# Search for the strain along [0001] under uniaxial stress that yields a specified density in InAlN2 (P3m1)

The aim is to identify the strain along [0001] under uniaxial stress for which the density of InAlN2 (P3m1) equals 5.495 g/cm³ to within 0.006 g/cm³. This is addressed by calculations with VASP at the PBEsol level. Only the settings -1.5, 0, +1.5 and +3 % could be sampled in the runs.

A first run at 0 % gives 5.460 g/cm³. It is known that stretching a crystal usually lowers its density. With the value so far too low, -1.5 % was therefore calculated next, giving 5.496 g/cm³. The target value, 5.495 g/cm³, is thus reached within the tolerance, and the search was stopped. The setting that would give exactly 5.495 g/cm³ is estimated by interpolation to be about -1.46 %.